## Which of the crystals that contain oxygen meets a target maximum lasting d-shell moment

We look for the crystal among 11 crystals that contain oxygen whose maximum lasting d-shell moment is 0.749 μB, within 0.100 μB, and calculate the maximum lasting d-shell moment of one candidate at a time with PBEsol+DMFT in w2dynamics. We take the geometries from an earlier relaxation with PBEsol. DMFT describes the paramagnet at 600 K.

Previous calculations fix the maximum instantaneous d-shell moment of every candidate. The table below gathers these results.

```
candidate   structure  max. instantaneous moment of a d shell (μB)
V2CdO6           C2/m                                         1.47
SrCuO2         P4/mmm                                         0.75
Y2CuO4         I4/mmm                                         0.79
CoNi4Cu3O8       R-3m                                         1.76
FeSbO3            R3c                                         4.73
LaMnPO         P4/nmm                                         2.36
LaNiPO         P4/nmm                                         1.01
TiVO4          Pmn2_1                                         1.58
Mg2NbO3         P-3m1                                         1.53
La2MnCoO6         R-3                                         3.15
Nd2CuO4        I4/mmm                                         0.76
```

Among crystals that contain oxygen, a larger maximum instantaneous d-shell moment mostly goes with a larger maximum lasting d-shell moment, as earlier results show. The search uses this to pick candidates.

For the first candidate, Y2CuO4, the calculation gives 0.226 μB.

That is too low, so the next candidate has a larger maximum instantaneous d-shell moment: LaNiPO, at 1.01 μB. It gives 0.052 μB.

The calculation for LaNiPO departs from the target instead of approaching it. Other factors besides the maximum instantaneous d-shell moment clearly play a part, and the search proceeds. To raise the result, the next candidate is TiVO4, whose maximum instantaneous d-shell moment of 1.58 μB is larger. It gives 0.772 μB.

This meets the target of 0.749 μB, so this crystal is the one sought.